### Locating a specified density of states near the Fermi level among crystals that contain tantalum

The search covers 12 crystals that contain tantalum and stops at one whose density of states near the Fermi level is 0.806 states/eV per atom, within 0.020 states/eV per atom. Calculations use r2SCAN in VASP, one candidate per run. Before these calculations, all structures had been relaxed with PBE.

The known mean atomic mass of the candidates is as follows.

| candidate | structure | mean atomic mass (u) |
|---|---|---|
| TaNbMoP3 | R3 | 77 |
| ZrTa2Si6 | C222 | 69 |
| ZrTa2 | cubic Laves | 151 |
| Zr2Ta3C2N3 | I4mm | 79 |
| Ta2NbMoP4 | Pm | 84 |
| Ta2V3CN4 | P3m1 | 58 |
| TaNbCN | Cm | 75 |
| TiTa2Si6 | C222 | 64 |
| HfTa2Nb2C5 | R-3m | 79 |
| Ti4TaC5 | I4/mmm | 43 |
| TaVW2 | P2/m | 150 |
| TaWC2 | R-3m | 97 |

Earlier results for crystals that contain tantalum show that those with a higher mean atomic mass mostly have a higher density of states near the Fermi level. The search uses this to choose the next candidate. The first candidate is Ta2NbMoP4, with a density of states near the Fermi level of 0.300 states/eV per atom. The result lies below the target. Next is TaWC2, whose mean atomic mass of 97 u is higher, and the calculation gives 0.366 states/eV per atom. With the value too low, TaVW2 follows, with a higher mean atomic mass of 150 u. It yields 0.817 states/eV per atom. This crystal meets the target of 0.806 states/eV per atom, found after three runs.